Searching among crystals that contain selenium for a set value of density

The question is which of 10 crystals that contain selenium has a density of 4.16 g/cm³, within 0.10 g/cm³. The density is calculated one candidate at a time with PBE in VASP.

The table below lists the mean atomic mass of each candidate, which is already known.

```
candidate	structure	mean atomic mass (u)
CdPbSeS	Pmm2	107.7
CuSe2	Pnnm	73.8
MgPb2Se3	P-3m1	112.6
Li4PbSe2I2	P4/mmm	71.9
CsFe2Se3	Cmcm	80.3
Ag2PSe	R-3m	81.4
Mg2Pb3Se5	I4/mmm	106.5
Mg2Zn4SeS5	P3m1	45.8
MgPbTeSe	R3m	109.5
ZnSn2Se3	P-3m1	90.0
```

Among crystals that contain selenium, a higher mean atomic mass mostly goes with a higher density. The search uses this rule to choose the next candidate.

The calculation for CsFe2Se3 comes first. It yields 4.71 g/cm³. This is too high. A crystal with a lower mean atomic mass is next: Li4PbSe2I2, with 71.9 u. It gives 4.22 g/cm³. This matches the target of 4.16 g/cm³ within the tolerance. It is the crystal that was sought.